Finding a target band gap among crystals of four elements

This entry follows a search among 12 crystals of four elements for a band gap of 1.599 eV, to within 0.070 eV. Each candidate was calculated in turn with LDA in GPAW. The geometries used here come from an earlier relaxation with HSE06, not with the method that produced the tabulated values.

For each candidate the mean atomic mass is already known. It is listed here.

| candidate | mean atomic mass (u) |
|---|---|
| KNaNb2O6 (P4/mmm) | 34.39 |
| Al2CuAuSe4 (I-4) | 78.80 |
| CaAu2SiS4 (I222) | 73.79 |
| Ba3ZnN2O (P4/mmm) | 74.48 |
| ZnHgPbSe3 (P3m1) | 118.35 |
| NaAlHg2S4 (I-42m) | 72.42 |
| Zn2SiSnO6 (R3) | 37.35 |
| KNaTa2O6 (P4/mmm) | 52.00 |
| Sc3AlGa4As8 (Pm) | 65.01 |
| LaY2Al3O9 (Cm) | 36.11 |
| ZnAg2SiS4 (I-4) | 54.68 |
| KMg4As2P (P4/mmm) | 39.64 |

For crystals of four elements, previous calculations suggest a simple rule: where the mean atomic mass is higher, the band gap is mostly smaller. The next candidate is picked accordingly.

The search begins with KMg4As2P, which gives 1.138 eV. Below the target, so the search turns to a lower mean atomic mass. For KNaNb2O6, with a mean atomic mass of 34.39 u, the result is 1.550 eV. That matches the target of 1.599 eV, and the search ends with this crystal.